## Tuning the lattice parameter a of BN (wurtzite) by share of N replaced by P

The goal is a lattice parameter a of 3.09 Å for BN (wurtzite), within 0.03 Å. We vary the share of N replaced by P and calculate with GFN1-xTB in tblite. Calculations are available only at 0, 16.7, 66.7, 83.3 and 100 %.

The first run, at 0 %, gives 2.55 Å. The search began at an end of the available settings. That result falls short of the target. The next candidate is 66.7 %, on the only side left. It yields 3.00 Å.

A straight line through the last two points meets the target near 80 %. We take 83.3 %, the nearest setting, which gives 3.11 Å. The tolerance is met, and the search ends here.

The table below lists all runs in the order in which they were made.

| share replaced (%) | a (Å) |
|---|---|
| 0 | 2.55 |
| 66.7 | 3.00 |
| 83.3 | 3.11 |